Using the unnamed code with r2SCAN, the ionisation energy is calculated for candidates from 10 films that contain antimony, one at a time, until one reaches 5.31 eV within 0.04 eV. The mean nearest-neighbour distance of each candidate is known from earlier calculations and is listed below.

| candidate | crystal structure | film | mean nearest-neighbour distance (Å) |
|---|---|---|---|
| BaSrCa2Sb2O(100) | I4mm | 9.6 Å | 2.742 |
| PaSb2(100) | P4/nmm | 8.6 Å | 3.038 |
| NbRuSb(110) | half-Heusler | 8.7 Å | 2.543 |
| Ga2BiSb(11-20) | R3m | 6.7 Å | 2.678 |
| InBSbN(11-20) | R3m | 3.6 Å | 1.783 |
| GaInSb2(11-20) | P3m1 | 4.5 Å | 2.652 |
| InB3Sb2P2(11-20) | R3m | 3.7 Å | 2.070 |
| AgSbS(100) | Pnma | 18.5 Å | 2.461 |
| CuSbS2(100) | Pnma | 12.0 Å | 2.337 |
| ThSbTe(100) | P4/nmm | 8.8 Å | 3.142 |

The choice is guided by earlier results for films that contain antimony, in which a larger mean nearest-neighbour distance usually accompanies a lower ionisation energy.

1. PaSb2(100) is taken first, and its ionisation energy is 4.54 eV.
2. Since the result is below the target, GaInSb2(11-20) is chosen next for its smaller mean nearest-neighbour distance of 2.652 Å. Its result is 5.29 eV.

That matches the target of 5.31 eV to within tolerance, so this crystal is the one sought, found after two runs.